The task: find one of 11 crystals that contain sulfur whose effective electron mass is 0.213 mₑ, within 0.020 mₑ. We calculate candidates one by one with PBEsol in GPAW 26.7.0.

We already know the minimum direct gap of every candidate from earlier calculations. Here they are.

| candidate | minimum direct gap (eV) |
|---|---|
| Li2ZnSnS4 (Pc) | 2.2 |
| Zn4Te3S (Cm) | 0.6 |
| KMoS2 (P-1) | 0.9 |
| Mg5HgSe2S4 (P3m1) | 1.3 |
| NaBiS2 (I4_1/amd) | 0.9 |
| Sr2PtSO6 (C2/m) | 2.2 |
| Cd7HgS8 (Cm) | 0.8 |
| Na2CdSnS4 (I-42m) | 2.0 |
| Sb2TeS2 (I4_1md) | 1.1 |
| ZnHgSnSe2S2 (C2) | 0.8 |
| Na2MgSnSe3S (Cm) | 1.1 |

Earlier results for crystals that contain sulfur show that those with a larger minimum direct gap mostly have a larger effective electron mass. We use this to guide the choice.

The search begins with Li2ZnSnS4, at an effective electron mass of 0.365 mₑ. This is too high. So we pick a crystal with a smaller minimum direct gap: Na2CdSnS4, with 2.0 eV. It gives 0.246 mₑ. Too high. Mg5HgSe2S4 has a smaller minimum direct gap, 1.3 eV. Its result is 0.208 mₑ. This is within the tolerance of the target, and the search stops after three runs.